The question is which of 11 crystals that contain indium has a band gap of 3.7 eV, within 0.2 eV. The band gap is calculated with DD-RSH-CAM in VASP 6.6.1, one candidate at a time. Each crystal structure was first relaxed with HSE06. The present values were calculated afterwards.

The candidates and their known mean atomic masses are as follows.

```
candidate	mean atomic mass (u)
AgInTe2 (I-42d)	119.47
Na2InH4ClO4 (P4/nmm)	22.02
InBr (Cmcm)	97.36
Na2InH4BrO4 (P4/nmm)	25.73
In2S3 (R-3c)	65.16
InI (Cmcm)	120.86
In2Ge2O7 (C2/m)	44.26
In2O3 (R-3c)	55.53
InGaZnO4 (R3m)	44.85
Na2InH4O4F (P4/nmm)	20.65
InCl (Cmcm)	75.13
```

Earlier results for crystals that contain indium show a trend. Those with a higher mean atomic mass mostly have a smaller band gap. This guides the choice of candidates.

AgInTe2 is calculated first. It gives 1.1 eV.

The last result is too low. A crystal with a lower mean atomic mass is next. This is InBr, with a mean atomic mass of 97.36 u. It gives 1.9 eV.

A linear estimate from the last two results gives a mean atomic mass of about 47.61 u. The closest remaining candidate is InGaZnO4, with 44.85 u. Its result is 4.3 eV.

The last two results define a straight line. It reaches the target near a mean atomic mass of 57.98 u. In2O3 is the nearest candidate left, at 55.53 u. It gives 3.6 eV.

Its value meets the target of 3.7 eV within the tolerance. The search stops with this crystal.